Among 9 crystals of four elements, a crystal with a transverse speed of sound of 3.494 km/s, within 0.100 km/s, is sought. Each candidate is calculated in turn with PET-OMat-S+D3(BJ) using UPET 0.3.1.

The candidates and their known mean atomic mass are as follows.

| candidate | mean atomic mass (u) |
|---|---|
| Sc2Ga3InN6 (P3m1) | 41.5 |
| AlGaB2N4 (Cm) | 21.8 |
| AlGaSbAs (Pm) | 73.3 |
| Al2Ga5InP8 (Cm) | 47.8 |
| Mg3TeSeS (P3m1) | 51.9 |
| MgZnSi2As4 (I-4) | 55.7 |
| Al2GaSbAs2 (P3m1) | 65.9 |
| Mg2Cd2HgTe5 (C2) | 111.2 |
| MgSn2I3Br3 (P31m) | 98.0 |

As a guide, earlier data on crystals of four elements show that the transverse speed of sound is mostly lower for those whose mean atomic mass is higher.

The search starts with Mg3TeSeS, which gives 1.995 km/s. The result is too low. The next candidate, AlGaB2N4, has a lower mean atomic mass (21.8 u) and gives 6.099 km/s. The linear estimate from the last two results is a mean atomic mass of about 40.9 u. Sc2Ga3InN6, with 41.5 u, is the nearest remaining candidate. Its result is 4.278 km/s. Linear estimation from the last two results places the target near a mean atomic mass of 50.0 u. The closest remaining candidate is Al2Ga5InP8, at 47.8 u, which gives 3.434 km/s. This crystal therefore meets the criterion, and the search stops after four runs.